I want to find which of 13 crystals of three elements has a cohesive energy of 4.041 eV/atom, within 0.080 eV/atom. I calculate the cohesive energy for one candidate at a time with RPA@HF in VASP. I used structures relaxed beforehand with HSE06. Candidates with their mean atomic mass, known in advance:

```json
[
  {"candidate": "B2AsP (Cm)", "mean atomic mass (u)": 31.88},
  {"candidate": "HgCN2 (R-3m)", "mean atomic mass (u)": 60.15},
  {"candidate": "CaCu2S2 (P-3m1)", "mean atomic mass (u)": 46.26},
  {"candidate": "SbNO (I2_12_12_1)", "mean atomic mass (u)": 50.59},
  {"candidate": "AsNO (I2_12_12_1)", "mean atomic mass (u)": 34.98},
  {"candidate": "BeGeN2 (I-42d)", "mean atomic mass (u)": 27.41},
  {"candidate": "SrMgO2 (P4/mmm)", "mean atomic mass (u)": 35.98},
  {"candidate": "BaSrO4 (Cmmm)", "mean atomic mass (u)": 48.16},
  {"candidate": "MgGeO3 (R-3)", "mean atomic mass (u)": 28.99},
  {"candidate": "CdCN2 (R-3m)", "mean atomic mass (u)": 38.11},
  {"candidate": "SrCaO2 (P4/mmm)", "mean atomic mass (u)": 39.92},
  {"candidate": "MgCN2 (R-3m)", "mean atomic mass (u)": 16.08},
  {"candidate": "AgGaS2 (P3m1)", "mean atomic mass (u)": 60.43}
]
```

For crystals of three elements, earlier results suggest that when the mean atomic mass is higher, the cohesive energy is mostly lower. That guides my next pick.

1. For SbNO, the first candidate, the result is 2.843 eV/atom.
2. The result is below the target, so I picked MgGeO3, with a lower mean atomic mass of 28.99 u. Result: 4.755 eV/atom.
3. Linear estimate: mean atomic mass about 37.06 u. Nearest remaining: CdCN2, 38.11 u. Result: 4.080 eV/atom.

Close enough to 4.041 eV/atom. This is the one.